### Share of Nb replaced by V needed to reach a target lattice parameter c in TaNbN2 (P-6)

At which share of Nb replaced by V does the lattice parameter c of TaNbN2 (P-6) reach 5.6733 Å, within 0.0100 Å? This is answered here by calculations with PBE in Quantum ESPRESSO. The runs were limited to 0, 33.3, 66.7 and 100 %, and any answer has to be chosen from among these settings.

We begin at 100 %, where the calculation gives 5.5786 Å.

Run one used an extreme setting and fell short of the target. With only one direction left to try, 66.7 % came next and gave 5.6735 Å.

The value of 5.6735 Å at 66.7 % meets the target of 5.6733 Å, so the search is complete after two runs.

Between the calculated points, an interpolation places exactly 5.6733 Å at roughly 66.8 %.